### Adjustment of biaxial strain in its plane to reach the required mean nearest-neighbour distance of WTeSe (single layer)

At which biaxial strain in its plane does the mean nearest-neighbour distance of WTeSe (single layer) come to 2.6527 Å, within 0.0020 Å? Calculations with PBE in the unnamed code answer this. The set of permitted settings is 0, +1.5, +3 and +4.5 %. Runs outside this set are not possible.

The search starts at 0 %, which gives 2.6189 Å. Stretching a crystal usually moves its atoms apart. With the value too low, this points to +3 % as the next setting. Result: 2.6403 Å.

From a straight line through the two latest results, the target falls at roughly +4.7 %. The closest available setting is +4.5 %. It yields 2.6525 Å. The target of 2.6527 Å is met within tolerance, and the search stops here.